Here the task is to find the biaxial strain in the (110) plane that brings the band gap of Sr2ZrTiO6 (I4/m) to 2.54 eV, with a tolerance of 0.01 eV. The runs are done with PBE in SIESTA 5.4.2. The geometries used here come from an earlier relaxation with PBEsol, which is a different method. The runs I have available cover -3, -1.5, 0, +1.5 and +3 % and nothing in between.

I begin at 0 %, which gives 2.69 eV.

The value is too high. With only one run I cannot yet tell in which direction to move, so I make a second run at -3 %, which gives 2.75 eV.

Wrong direction, then. At +1.5 %, on the other side, the result is 2.61 eV.

A linear estimate based on the last two runs points to about +3.7 %. At +3 %, the nearest available setting, the result is 2.54 eV.

The result lies within the tolerance of the target, so I am done after four runs.